**Picking one of the crystals of space group R-3m by its minimum direct gap**

Among 9 crystals of space group R-3m, we want one whose minimum direct gap is 7.026 eV, within 0.200 eV. The minimum direct gap comes from PBE calculations in Elk, one crystal at a time. The crystal structures were relaxed beforehand with another method, PBEsol. Each candidate has a known mean atomic mass. You find it in the following table.

```
candidate  mean atomic mass (u)
Sr2HN                      47.6
NaHF2                      15.5
AlCuO2                     30.6
MgS2                       29.5
Sr2NCl                     56.2
CsNaH2                     39.5
NaYF4                      31.3
ZnSnN2                     53.0
Ca2NCl                     32.4
```

Among crystals of space group R-3m, the minimum direct gap is mostly smaller where the mean atomic mass is higher. This is known from earlier results. We choose candidates with it in mind. We start with AlCuO2. Its minimum direct gap comes out as 2.594 eV. The result is too low, so we go to a lower mean atomic mass. The next candidate is NaHF2 (mean atomic mass 15.5 u). We get 7.146 eV. The search ends here, after two runs. This is the crystal we looked for.